Among 11 crystals that contain copper, which one has a Debye temperature of 214.4 K (within 10.0 K)? We compute candidates singly with PET-MAD-S 1.6 in UPET. Earlier calculations give the volume per atom of each candidate, as the following table lists.

| candidate | volume per atom (Å³) |
|---|---|
| Al6CuRu2 (C2/m) | 13.78 |
| CdCu2SnSe2S2 (Pc) | 22.82 |
| GaCuTe2 (R3m) | 27.60 |
| Al5Cu (P-3m1) | 15.17 |
| CuAuPdSn2 (P3m1) | 18.92 |
| Cu3AgSb4S8 (Pm) | 21.66 |
| MgCuP (P4/nmm) | 14.88 |
| CuGeAsS (R3m) | 20.23 |
| TiCuRu2 (P4/mmm) | 13.70 |
| Cu4BrCl3 (P3m1) | 19.96 |
| Zn2Cu2SiSn3P8 (C2) | 20.96 |

Among crystals that contain copper, a larger volume per atom mostly goes with a lower Debye temperature, according to earlier results. This guides our choice of candidates.

The search begins with CuGeAsS and obtains 320.3 K. Since the value is too high, we choose CdCu2SnSe2S2, with a larger volume per atom of 22.82 Å³, and obtain 239.4 K. We need a larger volume per atom and take GaCuTe2, with 27.60 Å³. It returns 217.3 K. With this the target 214.4 K is reached, and this crystal is our answer. The search uses three runs.